Finding the biaxial strain in the (100) plane that gives HfTiN2 (P4/mmm) a chosen mean nearest-neighbour distance

Calculations with PBEsol in VASP 6.6.1 are used to find the biaxial strain in the (100) plane at which the mean nearest-neighbour distance of HfTiN2 (P4/mmm) comes to 2.190 Å, within 0.001 Å. The available runs cover -1, -0.5, 0, +0.5 and +1 % and nothing in between.

At −0.5 %, the first calculation yields 2.172 Å. The value so far is too low. Since stretching a crystal usually moves its atoms apart, the next setting to try is 0 %, which gives 2.183 Å. A straight line through the last two runs reaches the target at about +0.32 %. The nearest available setting is +0.5 %, which gives 2.190 Å. This lies close enough to the target to end the search.